### Screening of crystals with the half-Heusler structure for minimum optical phonon frequency

The search seeks, among 10 crystals with the half-Heusler structure, one with a minimum optical phonon frequency of 124.2 cm⁻¹ to within 3.0 cm⁻¹, calculating each candidate in turn with LDA in ABINIT. Earlier calculations give the following mean nearest-neighbour distances for the candidates.

```
candidate,mean nearest-neighbour distance (Å)
MgPdBi,2.7591
LiZnAs,2.5091
MgAgBi,2.8417
CaAuSb,2.8690
NbFeBi,2.5834
LiCdBi,2.9045
MgAgP,2.5907
CaAuAs,2.7744
CaAuP,2.7215
LiZnN,2.0716
```

Earlier results for crystals with the half-Heusler structure show that those with a larger mean nearest-neighbour distance mostly have a lower minimum optical phonon frequency, which guides the choice of candidates.

For CaAuSb, the first candidate, the minimum optical phonon frequency comes out as 112.3 cm⁻¹.

To raise the result, MgAgBi, with a smaller mean nearest-neighbour distance of 2.8417 Å, is calculated next: 124.0 cm⁻¹.

The search ends here, as this crystal fulfils the requirement.